Calculations with r2SCAN+D3(BJ) in the unnamed plane-wave code, done one candidate at a time, are used to find which of 10 crystals that contain oxygen has a density of 5.06 g/cm³ within 0.20 g/cm³. The mean atomic mass of each candidate is already known:

| candidate | mean atomic mass (u) |
|---|---|
| BaLuIO2 (Cmcm) | 94 |
| H3C4O (P2_1/c) | 8 |
| BSbO4 (I4_1/amd) | 33 |
| SiO2 (P6_222) | 20 |
| ScAlIn2O6 (Cm) | 40 |
| GaAgO2 (P4/mmm) | 52 |
| H2C10SO2F4 (P-1) | 14 |
| ZrMo2O8 (P-3m1) | 37 |
| MgSnO3 (Cmcm) | 38 |
| LaAl2BiO6 (I-42m) | 50 |

In earlier results for crystals that contain oxygen, crystals whose mean atomic mass is higher mostly had a higher density. The search follows this rule within the family.

The search opens with LaAl2BiO6, whose density comes out as 7.72 g/cm³. Since the result exceeds the target, H2C10SO2F4 follows, its mean atomic mass being lower at 14 u. The result is 1.98 g/cm³. Joining the two latest results by a straight line points to a mean atomic mass of roughly 33 u. BSbO4, with 33 u, is nearest among those left and yields 6.10 g/cm³. The last two points, taken on a straight line, suggest a mean atomic mass of about 28 u. The best remaining match is SiO2, with 20 u, and its result is 2.45 g/cm³. After four runs, the search ends without a match. The guiding rule and the values obtained place the mean atomic mass of the wanted crystal between 20 u and 33 u, yet no candidate left untried has a value in this interval. Closest was BSbO4, with 6.10 g/cm³.